Question: at which biaxial strain in the (100) plane does the minimum direct gap of CaMgF4 (P4/mmm) reach 6.286 eV, within 0.004 eV? We answer this with PBE calculations in GPAW. Runs are only possible at -2, -1, 0, +1 and +2 %.

The search begins at 0 %, with a result of 6.249 eV. The value is below the target. To find the direction, a second run is made at +1 %. The result is 6.226 eV. A straight line through the last two runs reaches the target at about -1.6 %. The nearest available setting is -2 %, which gives 6.285 eV. This matches 6.286 eV within the tolerance. No further runs are needed.